We seek, among 12 crystals of two elements, a crystal whose transverse speed of sound is 2.419 km/s, to within 0.080 km/s. Candidates are calculated one after another with HSE06 in the unnamed plane-wave code.

Earlier calculations give the volume per atom of every candidate. These values are collected in the following table.

| candidate | structure | volume per atom (Å³) |
|---|---|---|
| FeSi2 | P4/mmm | 12.0 |
| NiMo3 | Pm-3n | 14.1 |
| MoAs | NiAs type | 15.8 |
| K2O | antifluorite | 21.8 |
| Cu2Ir | CdI2 type | 12.8 |
| Al3Co2 | P-3m1 | 13.2 |
| Cd2Si | antifluorite | 22.3 |
| VMo | CsCl type | 14.1 |
| NbO2 | I4_1/amd | 11.6 |
| TaCu2 | P6/mmm | 13.7 |
| In2Ni | P4/mmm | 19.5 |
| GeO2 | I-42d | 16.6 |

Among crystals of two elements, a larger volume per atom has in earlier results mostly gone together with a lower transverse speed of sound. The search draws on this tendency. Starting with Al3Co2, we obtain 4.089 km/s. This is too high, so a crystal with a larger volume per atom comes next. It is In2Ni, with a volume per atom of 19.5 Å³, and it gives 2.213 km/s. The next candidate, MoAs, has a smaller volume per atom of 15.8 Å³, since the last result was too low. It gives 3.904 km/s. Since the value is too high, the next candidate should have a larger volume per atom. For GeO2 (16.6 Å³), the result is 2.419 km/s. With this result the target is met within the tolerance. This crystal is the answer, and the search took four runs.